**Screening crystals of four elements for a set band gap**

Here we ask which of 10 crystals of four elements comes within 0.2 eV of a band gap of 2.0 eV. Calculations with PBEsol in Quantum ESPRESSO are run for one candidate after another.

Earlier calculations give us a starting point: the formation energy of each candidate, shown in the table below.

```
candidate,formation energy (eV/atom)
LaScAl2O6 (R32),-3.297
Sc2SiGeO7 (Cm),-2.941
Li3AgPCl (R3m),-0.702
Cd2SnPb2Se5 (R3m),-0.486
TiTaWC3 (C2/m),-0.577
AlGa3SbP3 (P3m1),-0.269
Al2InSbAs2 (P3m1),-0.243
Na2MgGeO4 (C2/m),-2.033
La2ScAlO6 (P4/mbm),-3.486
ZnGe2SnN4 (Cm),0.050
```

Earlier results show that, for crystals of four elements, the band gap is mostly smaller where the formation energy is higher. This is the rule we use to pick candidates.

Starting with Al2InSbAs2, we find a band gap of 0.3 eV.

That is too low, so next we take a crystal with a lower formation energy: Li3AgPCl, whose formation energy is -0.702 eV/atom. It gives 2.0 eV.

Li3AgPCl meets the target with 2.0 eV, after two runs.